**Reaching a target volume per atom for VCrH (Cm) by varying the biaxial strain in the (001) plane**

To find the biaxial strain in the (001) plane for which the volume per atom of VCrH (Cm) equals 9.302 Å³ within 0.020 Å³, we run a series of PBE calculations in VASP. The calculations are limited to a fixed set of settings, namely 0, +1.5, +3 and +4.5 %.

The search begins at 0 %, with a result of 9.024 Å³. It is well established that stretching a crystal usually gives it more volume. With the current value too low, the sensible next choice is +1.5 %, and it yields 9.166 Å³. A linear estimate from the last two results puts the target near +2.9 %. We therefore run at +3 %, the closest available setting, and obtain 9.316 Å³. That meets the target: at +3 %, the result is 9.316 Å³, after three runs in total.

For reference, every run described above is collected in the following table, in the order it was carried out.

| strain (%) | volume per atom (Å³) |
|---|---|
| 0 | 9.024 |
| 1.5 | 9.166 |
| 3 | 9.316 |